Our target is a lattice parameter b of 8.198 Å for TiSi2 (Fddd), within 0.020 Å. We vary the share of Si replaced by Ge and calculate each setting with PBEsol in GPAW. We restrict the search to 0, 25, 50, 75 and 100 %, since the setup allows runs at these settings only.

We begin with a run at 75 %, which gives 8.451 Å.

This is too high, and one run does not show which way to go, so we make a second run at 100 %. It gives 8.531 Å.

The direction is wrong, so the next run is at 50 %, on the opposite side. It yields 8.363 Å.

A straight line through the last two runs reaches the target at about 1 %. The nearest available setting is 0 %, and it gives 8.187 Å.

That meets the tolerance, and the search for 8.198 Å ends here.